Searching among crystals that contain lead for a target Debye temperature

In this section I try to find which of 12 crystals that contain lead has a Debye temperature of 509.6 K to within 10.0 K, calculating the Debye temperature of one candidate after another with PET-OMat-S in UPET 0.3.1. The mean nearest-neighbour distance of each candidate is already known from earlier calculations and is listed in the table below.

```
candidate       structure  mean nearest-neighbour distance (Å)
Ge2SnPb2C           I-4m2                                 2.54
MgPbAsP        I2_12_12_1                                 2.61
Zr10Pb7             P-31m                                 2.96
Ge2SnPbAs2P2           Cm                                 2.58
CdSnPbSe3              Cm                                 2.91
Si5PbC6              P3m1                                 1.91
SnPbTeS            P4/mmm                                 3.11
TiNbPb2O6          P4/mmm                                 2.16
TlPb                 R-3m                                 3.52
Sn6Pb2Te2Se5S          Pm                                 2.80
SnPb3TeSe2S          Pmmm                                 3.05
Ti2SnPbO6           Fm-3m                                 2.14
```

Since earlier results for crystals that contain lead show that a larger mean nearest-neighbour distance generally comes with a lower Debye temperature, this was used as a guide in the search.

The first calculation was done for SnPbTeS, and the result is 193.3 K. This is too low, so the next candidate should have a smaller mean nearest-neighbour distance: TiNbPb2O6, with a mean nearest-neighbour distance of 2.16 Å, which gives 426.2 K. Because the last result is too low, Si5PbC6 was taken next, as its mean nearest-neighbour distance of 1.91 Å is smaller, and the calculation gives 752.6 K. According to a straight line through the last two results, a mean nearest-neighbour distance of about 2.10 Å should meet the target. The closest of the remaining crystals is Ti2SnPbO6, with 2.14 Å, which gives 505.1 K. As this falls within the allowed deviation from 509.6 K, this crystal is the one that was sought, and the search stopped here.